The aim is to find the biaxial strain in the (001) plane that brings the volume per atom of Sc2GeTe2Se2 (I-4m2) to 25.663 Å³ within 0.070 Å³, using PBEsol calculations performed in GPAW 26.7.0. The available runs are restricted to the settings -1.6, -0.8, 0, +0.8 and +1.6 %.

The initial run is made at 0 % and gives 25.455 Å³.

The last value was too low. Because stretching a crystal usually gives it more volume, the search continued at +0.8 %, where the value is 25.826 Å³. The results for 0 % and +0.8 % enclose the target of 25.663 Å³, but both miss it by more than the tolerance, and no other setting lies between them. The best available result is 25.826 Å³, for +0.8 %. A linear estimate puts the target at about +0.45 %.